### In-plane stress of NiS (NiAs type) as a function of biaxial strain in the (0001) plane

The question is which biaxial strain in the (0001) plane brings the in-plane stress of NiS (NiAs type) to 4.36 GPa, within 0.60 GPa. It is answered with LDA in SIESTA. The data set covers -2.4, -1.2, +1.2 and +2.4 % and no other settings.

We start at +2.4 %. This gives 6.09 GPa.

The current value is too high. The next setting is +1.2 %, because more stretching needs more tensile stress. The result is 3.03 GPa. The search ends without a match. The target, 4.36 GPa, falls between the results for +1.2 % and +2.4 %. These are neighbouring settings, but neither is close enough. +1.2 % comes closest, at 3.03 GPa. Linear interpolation puts the target near +1.7 %.